Task: find the biaxial strain in the (001) plane at which the minimum direct gap of Si2CN4 (Aea2) reaches 4.779 eV, within 0.008 eV. Calculations with SCAN in VASP answer this. Before these calculations, all structures had been relaxed with PBE. Runs are possible only at 0, +1.2, +2.4 and +3.6 %.

Run one: +1.2 %, giving 4.929 eV. That is too high. One run cannot show which way to go, so a second one follows at 0 %. It gives 4.940 eV. Moving that way was a mistake. A run at +3.6 %, on the other side, yields 4.774 eV. This lies within the tolerance. Done in three runs. Between the runs, exactly 4.779 eV would fall near +3.52 %.

The table gives every run, in order of execution.

```
strain (%)  minimum direct gap (eV)
1.2                           4.929
0                             4.940
3.6                           4.774
```